Al2CO (P-6m2): the pressure that gives a mean nearest-neighbour distance of 1.9830 Å within 0.0020 Å is sought. Each run uses PBEsol in Quantum ESPRESSO 7.5. Only 0, 3, 6 and 9 GPa are open for calculation.

First run at 9 GPa gives 1.9603 Å. As pressure usually brings the atoms closer together, a value that is too low calls for a step toward 3 GPa. That run gives 1.9819 Å. This result is close enough to 1.9830 Å, and the search ends.